**Screening crystals of space group I4/mmm that contain indium by density of states near the Fermi level**

I searched 9 crystals of space group I4/mmm that contain indium for a density of states near the Fermi level of 0.404 states/eV per atom, allowing 0.010 states/eV per atom either way, calculating one candidate at a time with PBE in FLEUR MaX-R8.1. The structures used here had already been relaxed with PBEsol.

Here are the candidates with their mean atomic mass, which I had before the search.

| candidate | mean atomic mass (u) |
|---|---|
| InPb2 | 176 |
| In3Au | 135 |
| InCd2PO2 | 67 |
| InAu3 | 176 |
| In2Se | 103 |
| InCd2SbO2 | 82 |
| Mg2InPO2 | 38 |
| AlIn3 | 93 |
| In | 115 |

For crystals of space group I4/mmm that contain indium, the earlier data suggest a pattern: the mean atomic mass and the density of states near the Fermi level mostly rise together. So when I needed a higher density of states near the Fermi level, I looked at candidates with a higher mean atomic mass.

I calculated In2Se first. The result was 0.201 states/eV per atom. Since the result was too low, the next candidate needed a higher mean atomic mass. I chose InPb2, with 176 u, and got 0.534 states/eV per atom. Following a straight line through the last two results leads to a mean atomic mass of about 148 u. I ran In3Au, the nearest remaining candidate at 135 u, and obtained 0.413 states/eV per atom. That is the crystal I was looking for: In3Au, with 0.413 states/eV per atom, found in three runs.